For Ge2SnAs (Pmm2), the pressure is varied until the lattice parameter a reaches 5.18 Å within 0.01 Å. Each run is an LDA calculation in CP2K. At present, the runs are limited to 0, 2, 4 and 8 GPa.

A first calculation at 0 GPa yields 5.34 Å. So far the result is too high, and pressure usually shortens the lattice parameters. This points to 4 GPa as the next setting. It gives 5.25 Å. A straight line through the last two runs reaches the target at about 7.1 GPa. The nearest available setting is 8 GPa, which gives 5.18 Å. With the target of 5.18 Å met within the tolerance, the search ends.